Target: change in volume per atom of CdPbS2 (I4/mcm) at −8.93 % ± 0.30 %. Variable: pressure. Method PBE, program unnamed. Runs are available only at 1.5, 3, 4.5 and 6 GPa.

At 4.5 GPa: −7.11 %. Value too high. Probe at 6 GPa to find the direction: −8.95 %.

That meets the tolerance. No further runs needed. For reference: −8.93 % exactly at about 5.98 GPa (interpolated).